We want to find the biaxial strain in the (001) plane at which Ga2AsP (Pmn2_1) has a band gap of 0.743 eV, with a tolerance of 0.010 eV. To do this, we run PBE+D3(BJ) calculations in GPAW 26.7.0 at several settings. Keep in mind that the search is limited to the settings -1, 0, +1 and +2 %, because runs can only be carried out at these.

The first run, at 0 %, gives 0.980 eV.

We are above the target. To learn which way to go, we need a second run, and at +2 % it gives 0.749 eV. This meets the target within the tolerance, and the search stops here. All together, two runs were made.